At which biaxial strain in the (001) plane does the volume per atom of Zr2Ni (I4/mcm) reach 18.45 Å³, within 0.03 Å³? Calculations with PBE in VASP 6.6.1 can answer this. Runs were possible at a fixed set of settings only. These were 0, +1, +2 and +3 %.

The first run is at +3 %. It gives 18.96 Å³. The current value is too high. Here the physics helps, since stretching a crystal usually gives it more volume. The next setting is therefore +1 %. It gives 18.62 Å³.

Fitting a straight line to the last two runs gives about 0.0 %. So the next run is at 0 %. It gives 18.45 Å³. That meets the target of 18.45 Å³, so the search is over.